Which of these 12 crystals of space group P4/mmm has a volume per atom of 30.41 Å³, give or take 0.70 Å³? We go through them one by one, computing the volume per atom with PBE in VASP. To guide the choice, this is the mean atomic mass of every candidate, already known:

<table>
<tr><th>candidate</th><th>mean atomic mass (u)</th></tr>
<tr><td>LiCu</td><td>35.24</td></tr>
<tr><td>BeSO</td><td>19.02</td></tr>
<tr><td>Zr2ZnN2</td><td>55.17</td></tr>
<tr><td>AlCu2</td><td>51.36</td></tr>
<tr><td>GeSb2Te4</td><td>118.08</td></tr>
<tr><td>RbAl2</td><td>46.48</td></tr>
<tr><td>GaIn5P6</td><td>69.14</td></tr>
<tr><td>Mg3CdS4</td><td>39.20</td></tr>
<tr><td>Zr2SeS2</td><td>65.11</td></tr>
<tr><td>SiSnTeSe3</td><td>85.22</td></tr>
<tr><td>HfAs4</td><td>95.64</td></tr>
<tr><td>InSe5</td><td>84.95</td></tr>
</table>

What guides the choice is a trend in earlier results for crystals of space group P4/mmm: where the mean atomic mass is higher, the volume per atom is mostly larger too. Beginning with Mg3CdS4, we get a volume per atom of 18.69 Å³. Since that is too low, InSe5, with a higher mean atomic mass of 84.95 u, is next. Result: 28.14 Å³. The linear estimate from the last two results is a mean atomic mass of about 95.94 u. Of those left, HfAs4 is nearest, with 95.64 u, and it comes out at 22.90 Å³. For HfAs4 the rule of thumb fails, and the result drifts away from the target. So the mean atomic mass isn't everything, and we carry on. We're below the target, so we pick GeSb2Te4, whose mean atomic mass of 118.08 u is higher. That gives 30.52 Å³. So this is the crystal we were looking for.